Matching a density of states near the Fermi level specification within crystals of the CdI2 type

Using GPAW with r2SCAN, 11 crystals of the CdI2 type are screened one at a time for a density of states near the Fermi level of 0.53 states/eV per atom, within 0.03 states/eV per atom. Below are the candidates with their volume per atom, obtained in earlier calculations.

| candidate | volume per atom (Å³) |
|---|---|
| Fe2Ni | 11.60 |
| AgAu2 | 17.63 |
| NiIr2 | 13.17 |
| Al2Pb | 22.18 |
| Al2In | 19.42 |
| Ga2Pb | 23.54 |
| Al2Cu | 14.32 |
| WMo2 | 15.78 |
| BaSi2 | 25.74 |
| W2C | 12.50 |
| NbMo2 | 16.34 |

Among crystals of the CdI2 type, a larger volume per atom has mostly gone with a lower density of states near the Fermi level in earlier results, and the search uses this as a guide.

Run 1: Al2Pb, with 0.45 states/eV per atom. Next, Al2In, picked for its smaller volume per atom of 19.42 Å³ because the last value was too low. It returns 0.40 states/eV per atom. Contrary to the trend, Al2In moves the result away from the target. The search proceeds with volume per atom as a rough guide only. Since the result falls short, AgAu2 is chosen for its smaller volume per atom of 17.63 Å³. Result: 0.26 states/eV per atom. Against expectation, AgAu2 lands further from the target. Volume per atom alone does not decide the outcome, and the search goes on. Since the result falls short, NiIr2 is chosen for its smaller volume per atom of 13.17 Å³. Result: 1.19 states/eV per atom. From the last two results, a linear estimate calls for a volume per atom of roughly 16.34 Å³. Next is NbMo2, with 16.34 Å³, returning 0.51 states/eV per atom. Since this crystal fits, the search stops after five runs.